For NbVN2 (Pmma), which biaxial strain in the (010) plane gives a volume per atom of 9.90 Å³? A result within 0.01 Å³ counts. We find out with PBE in VASP. The calculations can be done at 0, +0.5, +1 and +1.5 %. No other settings are available.

At +0.5 %, the first run gives 9.83 Å³.

The last value was too low. Since stretching a crystal usually gives it more volume, the right move is toward +1 %. The result there is 9.90 Å³.

Good, that is within the tolerance. No more runs are needed.